For LaAlO3 (cubic perovskite), the biaxial strain in the (111) plane yielding a maximum zone-centre phonon frequency without LO shift of 666 cm⁻¹ to within 4 cm⁻¹ is sought. PBEsol calculations with SIESTA are used for this purpose. Calculations were restricted to 0, +1.5, +3 and +4.5 %.

At 0 %, a value of 693 cm⁻¹ is obtained. The value from the first run at an extreme setting was found to be too high, which left settings on one side only. +1.5 % was taken next and gave 666 cm⁻¹. The target of 666 cm⁻¹ is thus met within the tolerance, and no further runs were required.